# Finding the strain along [010] under uniaxial stress that gives Zn4TeSe2S (Cm) a chosen density

Which strain along [010] under uniaxial stress gives Zn4TeSe2S (Cm) a density of 5.141 g/cm³, within 0.004 g/cm³? Calculations with Stillinger-Weber, carried out in LAMMPS, settle this. No settings other than -2.4, -1.2, 0, +1.2 and +2.4 % can be run.

The initial run is made at 0 % and gives 5.100 g/cm³.

Because stretching a crystal usually lowers its density, the search can respond to a value that is too low in a definite way. It continues with -2.4 %. That run gives 5.141 g/cm³. This meets the target of 5.141 g/cm³ within the tolerance. Two runs were needed in total.